This search looks for a volume per atom of 11.71 Å³, within 0.10 Å³, among 9 crystals that contain oxygen, calculating one candidate at a time with rMS-RPBEl in VASP 6.6.1. The mean atomic mass is already known for every candidate:

| candidate | mean atomic mass (u) |
|---|---|
| CdHg3O4 (Pm-3m) | 97 |
| SrVO3 (cubic perovskite) | 37 |
| SnPbO3 (R3m) | 75 |
| MgBi2O6 (C2/m) | 60 |
| Bi4TeSeO4 (Cmmm) | 111 |
| Ca2ScRuO6 (Fm-3m) | 32 |
| Ba2BiPO6 (Fm-3m) | 61 |
| SiPbO3 (cubic perovskite) | 57 |
| ZrO2 (P2_1/c) | 41 |

The choice draws on earlier results for crystals that contain oxygen: there, a higher mean atomic mass usually comes with a larger volume per atom.

For ZrO2, the first candidate, the volume per atom comes out as 12.05 Å³. This is too high, so the next candidate has a lower mean atomic mass: SrVO3, at 37 u. It gives 11.72 Å³. This crystal fits the target, and no further candidates are needed.